Which of 9 crystals that contain cadmium has an effective hole mass of 0.94 mₑ, within 0.01 mₑ? The effective hole mass is calculated for one candidate at a time with rev-vdW-DF2 in VASP. Earlier calculations give the minimum direct gap of every candidate. These values are collected in the following table.

```
candidate  structure  minimum direct gap (eV)
CdSnP2S6         R-3                    1.407
CdZnS2         P-3m1                    1.323
MgCdO2        P4/nmm                    1.427
CdGeO2          P4mm                    1.530
Cd3SnBr8       P-6m2                    1.824
CdGeO2          Pnma                    2.045
CdPSe3           R-3                    1.256
CdSnO2          Aem2                    1.682
CdGe2I6        P-3m1                    2.005
```

Earlier results for crystals that contain cadmium show that those with a larger minimum direct gap mostly have a larger effective hole mass. This trend guides the choice of the next candidate. Starting with CdGe2I6, we obtain 1.16 mₑ. Too high a result points to a crystal with a smaller minimum direct gap. The choice is CdSnO2, with 1.682 eV. It yields 1.15 mₑ. The next candidate, CdSnP2S6, has a smaller minimum direct gap of 1.407 eV, since the last result was too high. It gives 1.10 mₑ. The result exceeds the target. We therefore turn to CdPSe3, whose minimum direct gap of 1.256 eV is smaller. Its value is 0.94 mₑ. The result falls within the tolerance around the target. This crystal is therefore the one looked for, found after four runs.